The task is to find which of 10 crystals that contain copper has a longitudinal speed of sound of 6.623 km/s, within 0.070 km/s. Single-candidate runs with SevenNet-0 in SevenNet are used.

The following table gives the mean atomic mass, known beforehand, for every candidate.

```
candidate            mean atomic mass (u)
LiNi3Cu3Sn (Amm2)                    61.5
CoNi2Cu (Pmm2)                       60.0
Sc2Al3InCu3O12 (Cm)                  31.8
BaSrCuWO6 (I-4)                      56.8
Mn3Al6NiCu2 (P2/m)                   42.7
MnCu3 (Cmmm)                         61.4
Rb2CuAuO2 (C2/m)                     77.2
Al2CuPSe2 (I-4m2)                    51.1
Ti2CuRu (P4/mmm)                     65.1
NiCu2Ir (Cm)                         94.5
```

The selection uses a trend seen in earlier results for crystals that contain copper: a higher mean atomic mass mostly comes with a lower longitudinal speed of sound. The first candidate is LiNi3Cu3Sn. Its longitudinal speed of sound comes out as 4.728 km/s. The value is below the target. The next candidate, Sc2Al3InCu3O12, has a lower mean atomic mass (31.8 u) and gives 6.655 km/s. This is within the tolerance of the target, so this crystal is the one sought.